Identification among crystals that contain beryllium of a crystal with a given formation energy

From a set of 16 crystals that contain beryllium, a crystal with a formation energy of −1.937 eV/atom (tolerance 0.100 eV/atom) is sought. The calculations are carried out with SevenNet-0 in SevenNet 0.13.0, for one candidate at a time. For all candidates, the mean atomic mass is available in advance, as shown below.

```
candidate    structure  mean atomic mass (u)
KBe2BO3F2          R32                    17
Be3HgS4             Cm                    44
VBeFe2         Heusler                    43
ZnBeO2            P3m1                    27
BeFeNi2         P4/mmm                    46
Be2AlNi3         P-3m1                    37
Zn3Be3Se2S4         Cm                    42
BeFeNiSi         F-43m                    38
RbNaBeF4          P6_3                    28
Be3CuO4           Amm2                    19
ZnBeSe2          I-42d                    58
ZnBeS2            P3m1                    35
BeIn2P2S         P-6m2                    55
BeGeN2           I-42d                    27
BeSnP2           I-42d                    47
Li2Be2CS          P4mm                    13
```

For crystals that contain beryllium, previous results show a tendency for the formation energy to be higher where the mean atomic mass is higher. This is used to guide the search.

1. The first candidate is BeFeNi2, whose formation energy comes out as −0.205 eV/atom.
2. Too high, so Be3CuO4 is tried next, with a lower mean atomic mass of 19 u. Its result is −2.096 eV/atom.
3. This lies below the target. With its higher mean atomic mass of 27 u, ZnBeO2 is calculated next and gives −1.966 eV/atom.

This crystal therefore meets the target of −1.937 eV/atom within the tolerance and is the one sought.